At which biaxial strain in the (001) plane does the density of WMo3N2 (Imm2) reach 11.731 g/cm³, within 0.010 g/cm³? We answer this with PBEsol calculations in VASP. Only -1.5, 0, +1.5 and +3 % are available as settings for the runs.

We start at 0 % and get 11.613 g/cm³. With the value too low, we turn to -1.5 %, because stretching a crystal usually lowers its density. This run gives 11.736 g/cm³. That hits the target. The search ends at -1.5 % with 11.736 g/cm³, after two runs.